The goal is to find the pressure at which the volume per atom for Pt3Te4 (R-3m) comes to 24.15 Å³, within 0.05 Å³. I ran r2SCAN calculations in VASP at several settings. For reference, the setup only allows runs at 0, 0.5, 1 and 2 GPa.

I started at 0 GPa and got 24.42 Å³.

As the value is too high and pressure lowers the volume per atom, the search shifts to 0.5 GPa. That run gave 24.13 Å³.

Good enough, as it's inside the tolerance, and the search ends there.